A target maximum zone-centre phonon frequency without LO shift among crystals that contain sodium

We want to find, among 10 crystals that contain sodium, a crystal whose maximum zone-centre phonon frequency without LO shift is 174.8 cm⁻¹, allowing 30.0 cm⁻¹. The maximum zone-centre phonon frequency without LO shift is calculated for one candidate after another with r2SCAN in the unnamed code.

Before choosing, we list the volume per atom of each candidate, which earlier calculations have already provided.

```
candidate,volume per atom (Å³)
Na3ClO (Pm-3m),17.82
NaBF4 (Cmcm),11.61
NaAlO2 (R-3m),9.39
Na4LiH5 (I4/mmm),12.79
Na2Be2O3 (P2_1/c),8.91
Na2TaNbO6 (R-3),11.83
NaAu2 (P6/mmm),19.02
Na5LiS6 (Amm2),21.48
NaLuO2 (R-3m),13.05
NaHO (P2_1/m),10.47
```

For crystals that contain sodium, earlier results suggest that where the volume per atom is larger, the maximum zone-centre phonon frequency without LO shift is mostly lower. That points us toward the next candidate.

We start with NaBF4, which gives 1103.6 cm⁻¹. Since the value is too high, we pick a candidate with a larger volume per atom. That is Na3ClO, at 17.82 Å³, which yields 421.2 cm⁻¹. If we draw a straight line through the last two results, the target falls at a volume per atom of roughly 20.06 Å³. The closest candidate left is NaAu2, at 19.02 Å³, which yields 176.1 cm⁻¹. With this crystal the target of 174.8 cm⁻¹ is met, and the search ends after three runs.